Calculations with Quantum ESPRESSO at the PBEsol level were carried out candidate by candidate to find which of 11 point defects in crystals that contain niobium has a defect formation energy of 3.937 eV within 0.200 eV.

From earlier calculations, the maximum shift of a host atom is available for all candidates. These values are listed below.

| candidate | crystal structure | defect | max. shift of a host atom (Å) |
|---|---|---|---|
| Nb | bcc | Nb interstitial, cell of 33 atoms | 1.152 |
| NbVC | P3m1 | V-on-Nb antisite, cell of 27 atoms | 0.032 |
| Ta2NbIr | Heusler | Ir-on-Nb antisite, cell of 32 atoms | 0.019 |
| TiNbCN | P4/mmm | Nb vacancy, cell of 31 atoms | 0.079 |
| K2TaNbO6 | Fm-3m | Ta vacancy, cell of 39 atoms | 0.123 |
| TaNbN2 | Imm2 | Nb vacancy, cell of 35 atoms | 0.108 |
| LiNbO3 | R-3 | Li vacancy, cell of 39 atoms | 0.141 |
| HfNb2CN2 | P-3m1 | Hf vacancy, cell of 23 atoms | 0.099 |
| NbPS | Immm | Nb vacancy, cell of 29 atoms | 0.095 |
| Nb3CN2 | P-6m2 | Nb vacancy (next to 6 N), cell of 23 atoms | 0.126 |
| Nb6CN2 | P-3m1 | N vacancy, cell of 35 atoms | 0.027 |

Earlier results for point defects in crystals that contain niobium show that those with a larger maximum shift of a host atom mostly have a higher defect formation energy. This guides the choice among the candidates.

The first candidate is the Ta vacancy in K2TaNbO6, with a calculated defect formation energy of 17.902 eV. As the result is too high, the Ir-on-Nb antisite in Ta2NbIr was taken next because of its smaller maximum shift of a host atom, 0.019 Å, and it gives 0.441 eV. A linear estimate from the last two results places the target near a maximum shift of a host atom of 0.040 Å. The closest remaining candidate is the V-on-Nb antisite in NbVC, with 0.032 Å. It gives 0.071 eV. For the V-on-Nb antisite in NbVC, the result moved away from the target rather than toward it, indicating that more than the maximum shift of a host atom is at play. As the result is too low, the Nb vacancy in TaNbN2 was taken next because of its larger maximum shift of a host atom, 0.108 Å, and it gives 4.032 eV. As this value agrees with 3.937 eV within the tolerance, this is the crystal sought, and the search ends here.